To find the biaxial strain in the (0001) plane that brings the volume per atom of Ru (hcp) to 14.058 Å³, within a tolerance of 0.020 Å³, a sequence of CHGNet 0.3.0 calculations was run with the chgnet package. In practice this question can only be addressed at -1.6, -0.8, 0, +0.8 and +1.6 %, since these are the only settings at which runs are possible.

The first run, at 0 %, gives 13.960 Å³. The result so far was too low, and since stretching a crystal usually gives it more volume, the next run used +1.6 %, which gave 14.144 Å³. Drawing a straight line through the last two points suggests roughly +0.85 %, so the run is made at the nearest setting, +0.8 %, which yields 14.061 Å³. This value is within the tolerance of the target, so no further runs were needed, and the search was complete after three runs.